Suppose we need the band gap of MoS2 (R3m) to be 0.802 eV, within 0.050 eV. We find the number of layers that achieves this by calculating with PBE+D3(BJ) in GPAW 26.7.0 at one setting after another. The available settings are 1, 2, 3 and 5 layers. Any answer therefore has to be one of these values.

To start, we try 3 layers, which gives 0.976 eV. That is higher than we want. One run alone does not show which way the setting should change, so a second run follows at 5 layers, giving 0.781 eV. The value is within the tolerance, which completes the search after two runs.